# On the choice of biaxial strain in the (100) plane that gives Zr3HfO8 (C222) a desired density

This section follows a search for the biaxial strain in the (100) plane that gives Zr3HfO8 (C222) a density of 5.82 g/cm³, within 0.01 g/cm³, the density being calculated with LDA in GPAW. The calculations, however, can be carried out only at the settings -1.5, 0, +1.5 and +3 %, and the answer must therefore be sought among these values.

The search opens with a run at 0 %, which gives 5.87 g/cm³. It is known that stretching a crystal usually lowers its density. With the current value too high, this fixes the side on which the search must continue, and the run with +1.5 % returned 5.81 g/cm³. The result falls within the tolerance of the target, and the search is complete after two runs.